### The extinction coefficient at 589 nm of crystals of space group Fm-3m and selection of a candidate with the target value

For a set of 9 crystals of space group Fm-3m, a candidate with an extinction coefficient at 589 nm of 0.07, within 0.01, was sought. The calculations were performed with VASP 6.6.1 and r2SCAN, one candidate at a time. Values of the band gap are available from earlier calculations for all candidates and are collected in the following table.

<table>
<tr><th>candidate</th><th>band gap (eV)</th></tr>
<tr><td>TiSnCl6</td><td>1.72</td></tr>
<tr><td>TiSnBr6</td><td>1.50</td></tr>
<tr><td>TiTaSn2O6</td><td>0.00</td></tr>
<tr><td>Ba2NbSnO6</td><td>0.00</td></tr>
<tr><td>Sr2TaAlO6</td><td>4.11</td></tr>
<tr><td>TiSnF6</td><td>2.73</td></tr>
<tr><td>TiSnH6</td><td>0.00</td></tr>
<tr><td>Ba2TiTaO6</td><td>0.00</td></tr>
<tr><td>ScTaSn2O6</td><td>2.22</td></tr>
</table>

Candidates were selected with the help of earlier results for crystals of space group Fm-3m, which show that a larger band gap mostly coincides with a lower extinction coefficient at 589 nm.

Initially, TiSnF6 was calculated, and its extinction coefficient at 589 nm was found to be 0.00. This result is too low, so a crystal with a smaller band gap was chosen next: ScTaSn2O6, whose band gap is 2.22 eV. It gave 0.01. Since the value fell short of the target, TiSnCl6, with a smaller band gap of 1.72 eV, was calculated next, yielding 0.07. This crystal is therefore the one that was sought, and the search was ended.